The question was which of 10 crystals of three elements reaches an elastic constant C44 of 25.9 GPa within 0.7 GPa, and we answered it by calculating one candidate at a time with Stillinger-Weber in LAMMPS. Earlier calculations give the mean nearest-neighbour distance of each candidate, listed below.

```
candidate  structure  mean nearest-neighbour distance (Å)
Hg5Se4S        I-4m2                                 2.61
ZnHg4S5        I-4m2                                 2.48
Cd6SeS5        P-4m2                                 2.54
Cd6TeS5         P3m1                                 2.54
Cd2Hg5Se7        R3m                                 2.63
Zn5CdTe6        P3m1                                 2.65
Hg4Te3Se         R3m                                 2.73
Zn3CdSe4       P-43m                                 2.48
Hg2SeS         P-4m2                                 2.57
Hg6Te5S        P-4m2                                 2.74
```

For crystals of three elements, earlier results show a lower elastic constant C44 mostly where the mean nearest-neighbour distance is larger, so this trend guides the search. A first calculation for Cd2Hg5Se7 yields an elastic constant C44 of 19.7 GPa. Too low, so a smaller mean nearest-neighbour distance was needed next. Hg2SeS, with a mean nearest-neighbour distance of 2.57 Å, yields 25.8 GPa. This lies within the tolerance around the target of 25.9 GPa, so this crystal is the one sought, found after two runs.